**Films with (110) faces that contain sulfur: picking a crystal by its electron affinity**

We search 9 films with (110) faces that contain sulfur for an electron affinity of 4.28 eV within 0.08 eV, computing one candidate at a time with HSE06 in VASP 6.6.1. The crystal structures were relaxed with PBEsol before these calculations.

We start from known values. The next table gives the band gap of each candidate from earlier work.

| candidate | crystal structure | film | band gap (eV) |
|---|---|---|---|
| Pb2SeS(110) | P4/mmm | 9.0 Å | 1.22 |
| Zn2SO(110) | P4/mmm | 9.5 Å | 1.92 |
| ZnS(110) | zinc blende | 15.2 Å | 3.60 |
| Ga2Cu2Te3S(110) | – | 8 Å, S at the surface | 1.81 |
| HgS(110) | zinc blende | 18.7 Å | 0.98 |
| PbS(110) | rock salt | 8.3 Å | 1.96 |
| KHS(110) | P2_1/m | 9.5 Å | 4.24 |
| SnSeS(110) | I4_1md | 10.6 Å | 1.33 |
| GeS2(110) | I-42d | 5.9 Å | 3.06 |

The choice follows a trend from earlier results for films with (110) faces that contain sulfur. Where the band gap is larger, the electron affinity is mostly smaller.

The search begins with ZnS(110). The calculation yields an electron affinity of 3.15 eV. Too low, so you choose GeS2(110), whose band gap is smaller at 3.06 eV. The calculation gives 4.29 eV. That matches the target of 4.28 eV, and the search ends after two runs.